## A target minimum direct gap among crystals of three elements

To find which of 11 crystals of three elements reaches a minimum direct gap of 2.83 eV within 0.08 eV, calculations with BLYP in Quantum ESPRESSO are made candidate by candidate. Prior to the calculations, PBEsol was used to relax the crystal structures. Already known for each candidate is the mean atomic mass, given in the following table.

| candidate | structure | mean atomic mass (u) |
|---|---|---|
| AlIn3O6 | R3 | 47 |
| Si3Ge3N8 | R3 | 30 |
| NbPO5 | P4/nmm | 29 |
| Ba2PCl | R-3m | 85 |
| InAgO2 | R-3m | 64 |
| NaBiF6 | R-3 | 43 |
| V2Pb3O8 | C2 | 65 |
| GaAlAs2 | P3m1 | 62 |
| MgCd3Te4 | P-43m | 109 |
| ScAlN2 | R-3m | 25 |
| ScInN2 | R-3m | 47 |

Since earlier results for crystals of three elements show a higher mean atomic mass mostly going with a smaller minimum direct gap, the candidates are chosen accordingly.

The first candidate is Si3Ge3N8, and its minimum direct gap comes out as 3.23 eV. Next, because the value is too high, comes NaBiF6, whose mean atomic mass of 43 u is higher. Its result is 3.11 eV. By a linear estimate from the last two results, the target corresponds to a mean atomic mass of about 73 u. The closest remaining candidate, V2Pb3O8 at 65 u, gives 2.80 eV. Since this is within the tolerance of the target value, this crystal is the one that was looked for, found after three runs.